The question is at which biaxial strain in the (001) plane the mean nearest-neighbour distance of HfWO5 (Pm) comes to 1.903 Å, within 0.001 Å. It was answered by calculations with r2SCAN using VASP. Calculations can be performed only at the following settings: -1, 0, +1 and +2 %.

Initially, a value of 1.892 Å was obtained at 0 %.

The result up to this point was too low. This, together with the fact that stretching a crystal usually moves its atoms apart, led to +2 % being calculated next, and 1.903 Å was obtained. With this, the target was reached to within the tolerance after two runs in total.